## The density of Sc2PbS4 (Pnma) as a function of biaxial strain in the (001) plane

To pin down the biaxial strain in the (001) plane at which Sc2PbS4 (Pnma) had a density of 4.713 g/cm³, within 0.010 g/cm³, a series of PET-MAD-S 1.6 runs was made in UPET 0.3.1. Only a fixed set of settings was available for the simulations: -1.2, 0, +1.2 and +2.4 %.

At 0 %, the starting point, the result was 4.640 g/cm³.

With the current value too low, the search drew on a basic fact: stretching a crystal usually lowers its density. Following it, the next run was made at -1.2 % and gave 4.710 g/cm³. That settled it. The result lay within the tolerance, and two runs had been enough.